The task was to find the biaxial strain in the (010) plane at which the mean nearest-neighbour distance of GaIn3Te2Se2 (F222) reached 2.913 Å, within 0.001 Å. This was determined with PBE calculations in VASP 6.6.1. Only the settings -1.5, -0.75, 0, +0.75 and +1.5 % were available for runs.

The starting point was 0 %. The result was 2.915 Å.

The last result was too high. The next setting, -1.5 %, was chosen on the side indicated by the fact that stretching a crystal usually moves its atoms apart. It gave 2.905 Å.

With the target between the values at -1.5 % and 0 %, -0.75 % was chosen next, giving 2.913 Å.

That value lay within the tolerance, and the search was closed.